### Choice of the biaxial strain in the (0001) plane for a wanted in-plane stress in Si2Ge5C (P3m1)

For Si2Ge5C (P3m1), an in-plane stress of 0.89 GPa is wanted, within 0.20 GPa. The biaxial strain in the (0001) plane that gives it is found from LDA calculations in GPAW. Calculations can be carried out at -1, -0.5, +0.5 and +1 %, and at no other settings.

The first run is made at -0.5 %. It gives -1.03 GPa. +0.5 % is chosen next. The reason is that the current value is too low and more stretching needs more tensile stress. The run at +0.5 % gives 1.00 GPa. The tolerance is met, so no further runs are needed. The exact target, 0.89 GPa, is expected at about +0.446 % by interpolation between the runs.